Using SevenNet-l3i5 in SevenNet, we searched among 9 crystals of space group R-3m for one whose density is 12.10 g/cm³, allowing a deviation of 0.10 g/cm³, and calculated the candidates one by one. We started from the known mean atomic mass of all candidates, given in the table below.

| candidate | mean atomic mass (u) |
|---|---|
| Ti4C3N | 30.19 |
| LiDy4Cd2Fe | 117.20 |
| Co2Ni2RuSi10 | 41.14 |
| BP | 20.89 |
| Zr4GeO10 | 39.83 |
| TaNb | 136.93 |
| Li2Mn3CuO8 | 26.45 |
| Ti3TaC4 | 46.57 |
| YMn2O4 | 37.54 |

Since earlier work on crystals of space group R-3m found that a higher mean atomic mass usually accompanies a higher density, the candidates were chosen with this in mind. For BP, the first candidate, the density turned out to be 2.98 g/cm³. The result was too low. We therefore chose a candidate with a higher mean atomic mass, LiDy4Cd2Fe with 117.20 u, and obtained 7.87 g/cm³. With the value below the target, we moved to TaNb, whose mean atomic mass of 136.93 u is higher, and found 12.07 g/cm³. The target of 12.10 g/cm³ is therefore met by TaNb, with a value of 12.07 g/cm³, and three runs were needed to find it.